**Determination of the biaxial strain in the (0001) plane that yields a target minimum direct gap in ZrSe2 (R-3m)**

The question addressed here is at which biaxial strain in the (0001) plane the minimum direct gap of ZrSe2 (R-3m) reaches 1.429 eV, within 0.004 eV. It is answered by SCAN calculations in GPAW 26.7.0. The crystal structures used here had previously been relaxed with HSE06+D3. Only the settings -1.5, -0.75, 0, +0.75 and +1.5 % are accessible to the calculations.

The first run, at 0 %, gives 1.407 eV. As the result is too low and its dependence on the setting is not yet known, a second run follows at +1.5 %, which yields 1.448 eV. A straight line through the last two runs reaches the target at about +0.80 %. The nearest available setting, +0.75 %, gives 1.429 eV. The result is within the tolerance, so the search is complete after three runs.